### Which of the crystals of four elements has the wanted Debye temperature

Which of 12 crystals of four elements has a Debye temperature of 667.63 K, within 20.00 K? We calculate the Debye temperature one candidate at a time with r2SCAN in the unnamed code.

For each candidate, the mean nearest-neighbour distance is known from earlier calculations:

\begin{tabular}{lr}
\hline
candidate & mean nearest-neighbour distance (Å) \\
\hline
TiNb2SiC4 (P3m1) & 1.9972 \\
ZrHfTi2N4 (P4mm) & 2.1109 \\
Sc7Ga5Ge6O30 (P1) & 1.8442 \\
Cs2CuAuO2 (C2/m) & 2.2536 \\
Sc2InCuO4 (P-6m2) & 2.0206 \\
CaCoNiSi2 (I-4m2) & 2.4271 \\
Ba2ZrTaO6 (Fm-3m) & 2.2159 \\
GaIn2As2P (P3m1) & 2.5141 \\
AlInAsP (Pmm2) & 2.4564 \\
ScGaSi2O7 (C2) & 1.6962 \\
InCuSeS (Pmm2) & 2.3890 \\
K2AlAgCl6 (Fm-3m) & 2.6083 \\
\hline
\end{tabular}

Earlier results show a trend for crystals of four elements. A larger mean nearest-neighbour distance usually comes with a lower Debye temperature. We choose candidates with this in mind.

The first candidate is Cs2CuAuO2. Its Debye temperature comes out as 118.58 K. This is too low, so we pick a crystal with a smaller mean nearest-neighbour distance: ScGaSi2O7, at 1.6962 Å. It gives 668.07 K. This crystal fits, and the search is done after two runs.